# Picking one of the crystals that contain ruthenium by its density of states near the Fermi level

We look for a density of states near the Fermi level of 1.28 states/eV per atom, within 0.03 states/eV per atom, among 9 crystals that contain ruthenium. The density of states near the Fermi level is calculated with AM05 in Quantum ESPRESSO 7.5, one candidate at a time. We did not relax the structures with the same method. That step was done with PBE. We do not need to calculate the mean atomic mass. It is known for all candidates:

```
candidate     structure  mean atomic mass (u)
Ca2Ru2N3F3         Fmm2                  38.1
Ba2Ru2N3F3         Fmm2                  57.6
RuWO4              Cmmm                  58.2
Ru2W        cubic Laves                 128.7
RuBiO3              R3c                  71.6
NbRuO4             Cmmm                  43.0
Ru6WMo            P-6m2                 110.8
CoPdRuSi6          I4mm                  48.3
Ru2Pb2N3F3         Fmm2                  71.6
```

We can lean on earlier results for crystals that contain ruthenium. In those, crystals with a higher mean atomic mass mostly had a higher density of states near the Fermi level. The choice follows this trend. We begin with RuWO4 and get 0.50 states/eV per atom. This is too low, so we go to a crystal with a higher mean atomic mass. That is Ru2W, with 128.7 u. Its result is 1.30 states/eV per atom. It meets the target within the tolerance. We have found our crystal.